The target is a band gap of 2.930 eV, with a tolerance of 0.100 eV, among 9 crystals that contain beryllium. Each candidate is calculated in turn with r2SCAN+D4 in the unnamed plane-wave code. The table below lists the formation energy of each candidate, taken from earlier calculations.

```
candidate,structure,formation energy (eV/atom)
KBeN,Cmce,-0.650
BeInN,P2_1/c,-0.501
Be2InCuS4,I-42m,-0.951
ZnBe3TeSe2S,Cm,-0.823
BeCd5Te4Se2,P3m1,-0.545
Be4SO3,P-43m,-2.303
LiBeN,P2_1/c,-1.031
Be2GaCuS4,I-42m,-1.015
Be4S3O,P-43m,-1.541
```

Guided by earlier results for crystals that contain beryllium, the search assumes that a higher formation energy mostly means a smaller band gap.

First in line is Be2InCuS4, with a band gap of 2.107 eV.

The result falls short of the target. Moving to a lower formation energy, the next candidate is Be4S3O (-1.541 eV/atom), which gives 2.963 eV.

That makes it the crystal sought, and the search stops after two runs.